# Locating the biaxial strain in the (111) plane at which HfOs (CsCl type) attains a given strain normal to the plane

Using PW91 in GPAW 26.7.0, we determined the biaxial strain in the (111) plane required for the strain normal to the plane of HfOs (CsCl type) to equal 1.384 % within 0.200 %. Runs are available at -2, -1, +1 and +2 % and at no other settings.

The first run was performed at −1 % and gave 0.905 %. The value obtained so far was too low. Since a crystal that is stretched in a plane usually gets thinner across it, the next run used −2 %, which gave 1.884 %. Although the target of 1.384 % is bracketed by the results for −2 % and −1 %, two neighbouring settings, neither lies within the tolerance, so the search stops without a match. The closest result is 0.905 %, obtained with −1 %. Interpolating linearly, the target would be reached at roughly −1.5 %.